### The pressure at which Al2Cu (I4/mcm) reaches a given transverse speed of sound

To find the pressure at which Al2Cu (I4/mcm) has a transverse speed of sound of 3.144 km/s (within 0.008 km/s), calculations were run with PBEsol using VASP. Calculations exist at 0, 1.5, 3 and 6 GPa. Settings in between were not run.

A first run is made at 0 GPa. It gives 3.109 km/s. The search started at one end of the available settings. That first value is too low, so the remaining candidates all lie on one side, and 1.5 GPa comes next. Its result is 3.149 km/s.

This is within the tolerance, and the search ends after two runs. An interpolation between the runs puts the setting for exactly 3.144 km/s at about 1.31 GPa.